Search over pressure for a given density in LuVO4 (I4_1/amd)

This section looks for the pressure at which the density of LuVO4 (I4_1/amd) is 6.595 g/cm³, within 0.020 g/cm³. All runs use PET-OMAD-S in UPET 0.3.1. Calculations can be carried out only at the following settings: 0, 3, 6 and 9 GPa.

The search starts at 0 GPa, which gives 6.227 g/cm³.

Physically, pressure raises the density. The value so far being too low, the next run uses 6 GPa and produces 6.585 g/cm³. The search is complete, since this value is within the tolerance.